## Setting the strain along [001] under uniaxial stress for a given transverse strain of HfPbO3 (P4mm)

This page records a search for the strain along [001] under uniaxial stress that gives HfPbO3 (P4mm) a transverse strain of -0.199 %, within 0.040 %. All runs were made with PBEsol in VASP. Only the settings -1.6, -0.8, +0.8 and +1.6 % can be used for the runs.

The search is started at -1.6 %, where 0.434 % results. It is known that a crystal that is stretched in one direction usually shrinks across it. With the current value too high, the search was therefore moved to +0.8 %, which gave -0.223 %. This result is accepted, as it falls within the tolerance of the target. The search required two runs. By interpolation between runs, the exact value of -0.199 % corresponds to about +0.712 %.